Here, 10 crystals of the NiAs type are candidates for a net spin moment per atom of 3.2 μB, with a tolerance of 0.2 μB. Their net spin moments per atom are calculated singly with PBEsol, run in the unnamed plane-wave code, until one fits. Each candidate's volume per atom is known from earlier work of this kind and is shown in the following table.

| candidate | volume per atom (Å³) |
|---|---|
| CrTe | 20.87 |
| NdSm | 32.24 |
| VSe | 16.63 |
| MnSb | 18.78 |
| CrAs | 15.29 |
| SmGd | 32.54 |
| CrSb | 19.31 |
| CrS | 13.37 |
| SmY | 32.18 |
| MnAs | 14.74 |

For crystals of the NiAs type, earlier work suggests a general tendency: where the volume per atom is larger, the net spin moment per atom is mostly larger as well. The search makes use of this. Calculated first, NdSm has a net spin moment per atom of 5.3 μB. Since the value is too high, the next candidate should have a smaller volume per atom. CrTe, with 20.87 Å³, gives 1.7 μB. Too low, then. Moving to a larger volume per atom leads to SmY (32.18 Å³), for which the calculation returns 3.3 μB. This is the crystal the search was meant to find, and it took three runs to reach it.